**Finding the biaxial strain in the (110) plane that gives CdSe (zinc blende) the right band gap**

This search looks for the biaxial strain in the (110) plane that brings the band gap of CdSe (zinc blende) to 1.629 eV, to within 0.010 eV, using G0W0@HSE06 in VASP 6.6.1. The structures themselves were not optimized in this step but had already been relaxed with HSE06. Because runs can only be performed at 0, +0.8, +1.6 and +2.4 %, the question comes down to choosing among these settings.

The search begins at 0 %, where the result is 1.838 eV.

The search began at the edge of the range, where the result turned out too high. That narrowed the options to settings on one side only, and the following run, with +0.8 %, gives 1.771 eV.

Fitting a straight line to the last two points puts the target near +2.50 %. At +2.4 %, the nearest setting available, the result is 1.622 eV.

This result is close enough to the target of 1.629 eV, and the search stops.